For NiCuAgSn (Pmm2), we search for the strain along [001] under uniaxial stress that gives a volume per atom of 15.70 Å³ within 0.01 Å³. The runs use PBE in VASP. Calculations are available only at -3, -1.5, 0, +1.5 and +3 %.

A first run at 0 % yields 15.61 Å³. Because stretching a crystal usually gives it more volume, a result that is too low points to +1.5 %. That setting gives 15.69 Å³. The result lies within the tolerance. The search ends after two runs.